### Adjusting biaxial strain in the (111) plane to set the minimum direct gap of Na3ClO (Pm-3m)

The question was at which biaxial strain in the (111) plane the minimum direct gap of Na3ClO (Pm-3m) reached 4.741 eV, within 0.009 eV. It was answered with TASK calculations in GPAW. All crystals were taken in structures that had already been relaxed with PBEsol. Runs were available for -2, -1, 0, +1 and +2 %, and only for these.

A first run was made at 0 %. It gave 4.705 eV. Too low so far. The direction could not be told from one run, so a run at +1 % was added, which gave 4.651 eV. Taking a straight line through the previous two runs, the target lay at about -0.7 %. -1 % was the nearest setting available and gave 4.736 eV. With this the target of 4.741 eV was met within the tolerance, and the search stopped.